## Candidates among crystals with the Heusler structure for a set elastic constant C11

The search covers 12 crystals with the Heusler structure. The goal is an elastic constant C11 within 8 GPa of 150 GPa, computed with MACE-MPA-0 in MACE 0.3.16 for one candidate after another. Earlier calculations give the mean nearest-neighbour distance of each candidate:

| candidate | mean nearest-neighbour distance (Å) |
|---|---|
| MnMo2Si | 2.5918 |
| Al2CuRh | 2.5851 |
| Li2LaAl | 3.0116 |
| FeCoNi2 | 2.4564 |
| MnNi2Sb | 2.6369 |
| MgNi2Sn | 2.6698 |
| Ca2NdIn | 3.4357 |
| LuMgHg2 | 3.0729 |
| NaLi2Pb | 3.0615 |
| CrBe2Co | 2.3072 |
| MnCo2Si | 2.4274 |
| CrGaCo2 | 2.4794 |

Earlier results for crystals with the Heusler structure show that those with a larger mean nearest-neighbour distance mostly have a lower elastic constant C11. This guides the choice. For LuMgHg2, the first candidate, the calculated elastic constant C11 is 79 GPa. The value is too low. Moving to a smaller mean nearest-neighbour distance, we take MgNi2Sn, whose mean nearest-neighbour distance is 2.6698 Å, and obtain 147 GPa. With this result, the crystal fits the target of 150 GPa, and no further candidates are needed. The search took two runs.